Which of 11 crystals of three elements has a minimum direct gap of 3.644 eV, within 0.100 eV? We calculated the minimum direct gap one candidate at a time with LAK in VASP 6.6.1. All structures were relaxed with PBEsol before these calculations. The candidates and their known mean atomic mass are as follows.

| candidate | mean atomic mass (u) |
|---|---|
| NbNO (I4_1md) | 40.97 |
| ZnCd3Se4 (Cmmm) | 89.81 |
| MgTiO3 (C2/c) | 24.03 |
| Pb5Te4Se (R-3m) | 162.54 |
| LaNbO4 (P-4m2) | 49.30 |
| Ba2In2O5 (Ima2) | 64.92 |
| ScH3O3 (P6_3/m) | 13.71 |
| Cs3P2Cl9 (P-3m1) | 55.69 |
| Sn2TeO5 (C2/c) | 55.63 |
| Zr3Si3N8 (R3) | 33.57 |
| Zn5CdS6 (R3m) | 52.64 |

Earlier results for crystals of three elements show that those with a higher mean atomic mass mostly have a smaller minimum direct gap, which guides the choice among these candidates. The first candidate is Zr3Si3N8, whose minimum direct gap comes out as 3.091 eV. Too low, so a lower mean atomic mass was needed next. ScH3O3, with a mean atomic mass of 13.71 u, yields 5.062 eV. Joining the last two results by a straight line suggests a mean atomic mass of roughly 28.00 u. The closest remaining candidate is MgTiO3, at 24.03 u, which yields 4.053 eV. Taken together, the results so far and the rule guiding the search place the wanted crystal at a mean atomic mass between 24.03 u and 33.57 u, but none of the remaining untried candidates falls in that range. The closest result was that of MgTiO3, at 4.053 eV, so the search ends here after three runs without a match.